One of 12 crystals of space group Pm with a Young's modulus of 74 GPa, within a tolerance of 6 GPa, is sought. The candidates are calculated in turn with PBEsol, using VASP 6.6.1.

Values of the mean nearest-neighbour distance are available from earlier calculations for all candidates and are summarised in the following table.

| candidate | mean nearest-neighbour distance (Å) |
|---|---|
| Ca2BrCl3 | 2.745 |
| YScAlGaN4 | 1.971 |
| ScGa2InN4 | 1.986 |
| Mg3CdO4 | 1.993 |
| CaY2Te3Se | 2.953 |
| MgBe3O4 | 1.668 |
| MgZnCd2S4 | 2.407 |
| Mg2Zn2Te3Se | 2.604 |
| AlGaIn2As2P2 | 2.444 |
| Ag6AsPSe8 | 2.410 |
| MgHg3Se4 | 2.620 |
| Cd3HgSeS3 | 2.544 |

Earlier results for crystals of space group Pm show that those with a larger mean nearest-neighbour distance mostly have a lower Young's modulus. This is used to guide the choice of candidates. The search begins with ScGa2InN4, and its Young's modulus is found to be 176 GPa. To lower the result, a crystal with a larger mean nearest-neighbour distance is required, and Mg2Zn2Te3Se, with 2.604 Å, is selected. It gives 44 GPa. A straight line through the last two results places the target at a mean nearest-neighbour distance of about 2.464 Å. Of the candidates left, AlGaIn2As2P2 comes nearest, with 2.444 Å, and it gives 89 GPa. A linear estimate from the last two results puts the target at a mean nearest-neighbour distance of about 2.497 Å. The closest remaining candidate is Cd3HgSeS3 (2.544 Å), for which 44 GPa is obtained. After four runs, the search was ended without a match. On the basis of the results obtained and the rule that guided the search, the wanted crystal would be expected to have a mean nearest-neighbour distance between 2.444 Å and 2.544 Å, but none of the untried candidates falls in that interval. The closest result was obtained for AlGaIn2As2P2, with 89 GPa.